Among 11 crystals that contain nitrogen, the aim is one with a density of 11.3 g/cm³, give or take 0.2 g/cm³. The density is calculated with rSCAN in VASP for one candidate after another.

Each candidate comes with a known mean atomic mass, shown in the following table.

```
candidate  structure  mean atomic mass (u)
Ti2SiN           R3m                 34.46
AlWN2           P3m1                 59.71
Ta2Nb3VN6       P3m1                 64.63
Ti7NbN8         C2/m                 33.75
Mn3NiN         Pm-3m                 47.50
AlGaPN          Pmm2                 35.42
TaNbCN          P3m1                 74.97
ScGaN2        P4/mmm                 35.67
Sn3N4          Fd-3m                 58.88
CrMo7N8         P3m1                 52.23
Hf3N4          Fd-3m                 84.50
```

Earlier results for crystals that contain nitrogen show that those with a higher mean atomic mass mostly have a higher density as well, which helps guide the choice.

1. The first candidate is ScGaN2, and its density comes out as 5.6 g/cm³.
2. Since the value is below the target, TaNbCN follows, its mean atomic mass of 74.97 u being higher. It returns 11.2 g/cm³.

This is the crystal the search was looking for, found after two runs.